**Finding the pressure that gives NaCNO (R3m) a prescribed band gap**

The band gap of NaCNO (R3m) is to be brought to 4.52 eV, with a tolerance of 0.01 eV, by varying the pressure. All values are obtained from PBEsol calculations in Quantum ESPRESSO 7.5. Calculations can be carried out at the following settings only: 0, 2.5, 5 and 7.5 GPa.

The search is begun at 0 GPa, where 4.40 eV is found.

A result that is too low was obtained at the extreme setting used first. Hence only the settings on the remaining side need be considered. With 5 GPa, the value 4.52 eV is found. This is within the tolerance, and the search is ended.